Aim: find the share of P replaced by As at which CaAgP (P-62m) has a density of 5.441 g/cm³, within 0.040 g/cm³, using PBEsol in Quantum ESPRESSO. The only available settings are 0, 33.3, 66.7, 83.3 and 100 %.

The search starts at 100 %, which gives 5.978 g/cm³.

Because the first run already sits at the end of the available range and its result is too high, the search continues on the one remaining side with 66.7 %, which yields 5.726 g/cm³.

A straight line through the last two runs reaches the target at about 29 %. The nearest available setting, 33.3 %, gives 5.463 g/cm³.

That is close enough to the target of 5.441 g/cm³, and the search stops after three runs.